## A screen of crystals of the WC type for a chosen Fermi velocity

The goal is a Fermi velocity of 6.0 ×10⁵ m/s, within 0.3 ×10⁵ m/s, among 9 crystals of the WC type. Each candidate is calculated in turn, using revPBE in SIESTA.

The table below lists the volume per atom for each candidate, as known from earlier calculations.

\begin{tabular}{lr}
\hline
candidate & volume per atom (Å³) \\
\hline
CdAg & 20.12 \\
CdPd & 18.37 \\
WP & 14.85 \\
MoP & 14.72 \\
ZnCd & 19.34 \\
TaP & 16.08 \\
MoC & 10.50 \\
MoGe & 16.43 \\
NbP & 16.25 \\
\hline
\end{tabular}

Earlier results for crystals of the WC type show that those with a larger volume per atom mostly have a higher Fermi velocity. This guides the choice of candidates.

The first candidate is CdAg, with a Fermi velocity of 12.6 ×10⁵ m/s. The value lies above the target. Next is MoP, whose volume per atom of 14.72 Å³ is smaller, and it gives 5.9 ×10⁵ m/s. With this result, the crystal that was looked for is found after two runs.